**Effect of pressure on the band gap of Sn2SeS3 (Cm)**

At what pressure does the band gap of Sn2SeS3 (Cm) come to 1.35 eV, within 0.01 eV? Calculations with HSE06@PBE in GPAW answer this. All structures are those obtained by prior relaxation with r2SCAN+D3(BJ). Values exist only at 0, 1.5, 3 and 6 GPa, with no intermediate settings.

A first calculation at 0 GPa yields 1.40 eV. The next run uses 1.5 GPa and gives 1.35 eV. It lies on the only remaining side, because the first run, at an extreme setting, was too high. This is within the tolerance of the target, and the search ends.